Finding the biaxial strain in the (001) plane that gives Ba2TiTaO6 (P4/mmm) the wanted mean nearest-neighbour distance

This entry tracks the search for the biaxial strain in the (001) plane that brings the mean nearest-neighbour distance of Ba2TiTaO6 (P4/mmm) to 2.178 Å, within 0.001 Å, using PBE calculations in Quantum ESPRESSO 7.5. Runs exist for -1, 0, +1 and +2 % and for no other settings.

Starting at 0 %, we get 2.187 Å.

So far the result is too high. We know that stretching a crystal usually moves its atoms apart, so the search moves to -1 %. That run gives 2.178 Å.

This is close enough to the target of 2.178 Å, and the search ends after two runs.